Target for AlGaO3 (Cm): band gap of 2.94 eV, tolerance 0.02 eV. The setting varied is biaxial strain in the (100) plane. Calculations use revPBE+D3(BJ) in CP2K. Structures were relaxed beforehand with PBE. Runs are possible only at -2, -1, 0, +1 and +2 %.

The starting run, at 0 %, yields 3.03 eV. Result too high, direction unknown. At +2 %: 2.85 eV. Straight-line estimate: +1.0 %. Next run at +1 %, the nearest available, returns 2.94 eV. This is within tolerance of the target, so the search ends.